**Search for the biaxial strain in the (11-20) plane that gives ZnTe (P6_422) a target band gap**

The question is at which biaxial strain in the (11-20) plane the band gap of ZnTe (P6_422) reaches 1.23 eV, within 0.01 eV. Calculations with HSE06 in VASP 6.6.1 answer it. The set of accessible settings is limited to -3.6, -2.4, -1.2 and 0 %.

The first setting is 0 %. It yields 1.27 eV. The first run used a setting at one end of the range. Its result was too high. Only settings on one side now remain. The next run uses -1.2 %. It gives 1.26 eV.

Moving on in the same direction, the next run is at -3.6 %. The result is 1.18 eV. A straight line through the last two runs reaches the target at about -2.1 %. The nearest available setting is -2.4 %. It gives 1.23 eV. The setting -2.4 % gives 1.23 eV. The target is met after four runs.